Candidates: 13 crystals that contain strontium. Target maximum zone-centre phonon frequency without LO shift 395.2 cm⁻¹ ± 20.0 cm⁻¹. One calculation per candidate, MACE-MPA-0, MACE. From earlier calculations, mean nearest-neighbour distance is already available for each candidate:

```
candidate          structure  mean nearest-neighbour distance (Å)
Sr2LaTaP4               C2/m                               2.7473
SrZnRuO4                I4mm                               1.9932
Sr3Sc2HfO9             P-3m1                               2.2243
SrHf2PbO6               I4mm                               2.1758
Sr2HfTiO6               Pmm2                               2.1014
SrZrO3      cubic perovskite                               2.2720
SrAg4PbO4                 C2                               2.1539
SrZrTeO2              P4/mmm                               2.4859
BaSr2Ti3O9             P-3m1                               2.1440
SrHfTi2O6                R32                               2.0381
Sr2TaAlS6               C2/m                               2.5284
SrCaVO4                 I4mm                               2.0783
SrZrAl2O6              I-42m                               1.9990
```

For crystals that contain strontium, earlier results give a trend: where the mean nearest-neighbour distance is larger, the maximum zone-centre phonon frequency without LO shift is mostly lower. The choice of candidates follows this.

1. First candidate: SrHf2PbO6. Maximum zone-centre phonon frequency without LO shift: 788.3 cm⁻¹.
2. Too high, so the search moves to a larger mean nearest-neighbour distance. Sr2LaTaP4, with 2.7473 Å, gives 281.8 cm⁻¹.
3. Below target, so smaller mean nearest-neighbour distance next: Sr2TaAlS6, mean nearest-neighbour distance 2.5284 Å, gives 398.8 cm⁻¹.

That meets the target of 395.2 cm⁻¹, so this crystal is the one looked for. Stopped after three runs.